### Search over the biaxial strain in the (100) plane for a target c-axis lattice thermal conductivity at 300 K in AlB2N3 (I-4m2)

At which biaxial strain in the (100) plane does AlB2N3 (I-4m2) attain a c-axis lattice thermal conductivity at 300 K of 129.39 W/(m K) (tolerance 2.00 W/(m K))? This is addressed with PBEsol calculations performed in Quantum ESPRESSO. Calculations are available only at the following settings: -1, -0.5, 0, +0.5 and +1 %.

The first setting, +0.5 %, yields 120.25 W/(m K). Too low. To determine the trend, a second run is made at -0.5 %, yielding 135.77 W/(m K). From a straight line through the last two runs, the target lies at about -0.09 %. The run at 0 %, the closest available setting, gives 130.55 W/(m K). This agrees with the target within the tolerance. The search ends after three runs.